### Finding the biaxial strain in the (0001) plane that gives ScAu2BiO4 (P-3m1) a set density

The task: find the biaxial strain in the (0001) plane that gives ScAu2BiO4 (P-3m1) a density of 9.400 g/cm³, within 0.020 g/cm³. We calculate with PBEsol in Quantum ESPRESSO. We can run the calculation only at -1.5, -0.75, 0, +0.75 and +1.5 %.

We begin with -0.75 %. This gives 9.576 g/cm³.

Physics points the way here: stretching a crystal usually lowers its density. With the value too high, we pick 0 %. The result is 9.488 g/cm³.

The last two runs give a linear estimate of about +0.75 %. We choose +0.75 %, the closest setting, and find 9.401 g/cm³.

That is close enough to 9.400 g/cm³, and we stop here after three runs.